Among 9 crystals with the cubic perovskite structure, one is wanted with an elastic constant C11 of 42.19 GPa, give or take 10.00 GPa. The elastic constant C11 comes from MACE-MPA-0+D3(BJ) calculations in MACE, run for one candidate at a time. For each candidate, the formation energy is known from earlier calculations:

| candidate | formation energy (eV/atom) |
|---|---|
| BaTiO3 | -3.31 |
| CaTiO3 | -3.32 |
| YAlO3 | -3.46 |
| CsZnCl3 | -1.67 |
| CaZrO3 | -3.29 |
| MgTiO3 | -2.70 |
| SrTiO3 | -3.39 |
| RbPbI3 | -1.21 |
| SrZrO3 | -3.43 |

In earlier results for crystals with the cubic perovskite structure, the ones with a higher formation energy mostly had a lower elastic constant C11. This serves as a guide for the search.

First up is CsZnCl3, with a result of 63.72 GPa.

Too high. Moving to a higher formation energy, the next choice is RbPbI3 (-1.21 eV/atom), which yields 40.79 GPa.

That matches 42.19 GPa within the tolerance, so this crystal is the one sought, found after two runs.